## The biaxial strain in the (100) plane at which Zr3Hf2MoN6 (Cm) reaches the wanted mean nearest-neighbour distance

In this part we want to find the biaxial strain in the (100) plane at which the mean nearest-neighbour distance of Zr3Hf2MoN6 (Cm) reaches 2.219 Å, within 0.002 Å. To answer this we ran calculations with PBE in Quantum ESPRESSO 7.5. The runs were limited to -2.25, -1.5, -0.75 and 0 %, so no other settings were available to us.

We started at 0 % and got 2.239 Å.

Our current value is too high. From physics we expect that stretching a crystal usually moves its atoms apart. Following that, we chose -1.5 %, and it gave 2.220 Å. That is within the tolerance, so the search stops here.